## SiGe3 (P3m1): density against biaxial strain in the (0001) plane

Goal: the biaxial strain in the (0001) plane where SiGe3 (P3m1)'s density comes to 4.417 g/cm³, within 0.005 g/cm³. Calculations are done with CHGNet 0.3.0 in the chgnet package. The available settings are 0, +1, +2 and +3 %, and no others.

We begin at +3 % and get 4.356 g/cm³.

At this point the value is too low. The next setting follows from a known fact: stretching a crystal usually lowers its density. So we take +1 %. This gives 4.416 g/cm³. The result is close enough to 4.417 g/cm³. The search ends after two runs.